Which of 10 crystals of space group R-3m has a longitudinal speed of sound of 7.60 km/s, within 0.10 km/s? We calculate the longitudinal speed of sound one candidate at a time with PBEsol in VASP. For each candidate, the volume per atom is known from earlier calculations:

| candidate | volume per atom (Å³) |
|---|---|
| Mg6As3P | 22.9 |
| ZrNiSi4 | 15.4 |
| LiCu3O2 | 12.4 |
| Li4SeS | 16.3 |
| ZrTa2B6 | 9.3 |
| ScInCu2O4 | 13.1 |
| BaTiF6 | 14.1 |
| NaYSe2 | 24.9 |
| YHf2B6 | 10.4 |
| Ti3N2 | 10.9 |

Among crystals of space group R-3m, volume per atom and longitudinal speed of sound mostly move in opposite directions: a larger volume per atom tends to mean a lower longitudinal speed of sound. This guides our choice.

We calculate Li4SeS first and get 5.77 km/s. This is too low, so we pick a crystal with a smaller volume per atom: ZrTa2B6, at 9.3 Å³. It gives 7.66 km/s. This crystal is the one we were looking for.